Target: a formation energy of -1.15 eV/atom, within 0.07 eV/atom, among 12 crystals that contain zinc. Each candidate is calculated in turn using r2SCAN+D3(BJ)-ATM in the unnamed plane-wave code.

The volume per atom of each candidate, from earlier calculations, is listed below.

\begin{tabular}{lrr}
\hline
candidate & structure & volume per atom (Å³) \\
\hline
Zn4Te3S & Pmm2 & 25.8 \\
Mg3ZnSiSnO8 & R3m & 10.4 \\
MgZn4S5 & Imm2 & 19.9 \\
Mg2Zn2CdO5 & Imm2 & 12.5 \\
ZnAlInO4 & R3m & 11.1 \\
Mg2Zn2SiSnO8 & Imm2 & 10.4 \\
Zn3SeS2 & Cm & 20.3 \\
ZnAg2SnS4 & I-42m & 22.6 \\
SrCaZn4P4 & C2/m & 19.5 \\
Sr2ZnCu2S2O2 & I4/mmm & 15.5 \\
MgZnSiGeP4 & I-4 & 20.2 \\
CaMg2ZnCd2S6 & Cm & 24.0 \\
\hline
\end{tabular}

The choice is guided by earlier results for crystals that contain zinc: where the volume per atom is larger, the formation energy is mostly higher too. The first candidate is ZnAlInO4, with a formation energy of -2.31 eV/atom. The last result is too low, so a crystal with a larger volume per atom comes next: MgZn4S5, at 19.9 Å³. It gives -1.16 eV/atom. The result is close enough to the target, and the search among crystals stops here.